The task is to pick from 13 crystals that contain vanadium the one whose formation energy comes within 0.10 eV/atom of -0.83 eV/atom. Calculations with PBE in VASP are run for one candidate at a time. From earlier calculations we have the mean nearest-neighbour distance for each candidate. These values are shown below.

| candidate | structure | mean nearest-neighbour distance (Å) |
|---|---|---|
| Li2V3MnO8 | P6_3mc | 1.921 |
| Ta3VS10 | P4mm | 2.294 |
| Ta4NbVC4 | C2/m | 2.161 |
| Li2VTe2 | P-4m2 | 2.765 |
| V2S5 | Pmmn | 2.141 |
| Ba2TiVO6 | P4/mmm | 2.148 |
| HfVGe2 | R-3m | 2.577 |
| VInSi2S2 | P4mm | 2.548 |
| NbVN | P3m1 | 2.066 |
| TaNbVN3 | P-6m2 | 2.169 |
| NaLuVO4 | I4mm | 1.974 |
| NbVSiGe | Pmmm | 2.589 |
| VW3Si8 | Immm | 2.586 |

Among crystals that contain vanadium, earlier results show that a larger mean nearest-neighbour distance mostly goes with a higher formation energy. This trend helps us decide which candidate to try next.

The first candidate is VInSi2S2, and its formation energy comes out as -0.13 eV/atom. We are above the target and therefore move to a smaller mean nearest-neighbour distance. For Ta3VS10, at 2.294 Å, we find -0.47 eV/atom. From a linear estimate through the last two results, the target should lie at a mean nearest-neighbour distance near 2.025 Å. Of the candidates still open, NbVN at 2.066 Å is nearest. It gives -0.84 eV/atom. We have therefore found the crystal we were looking for, after three runs in total.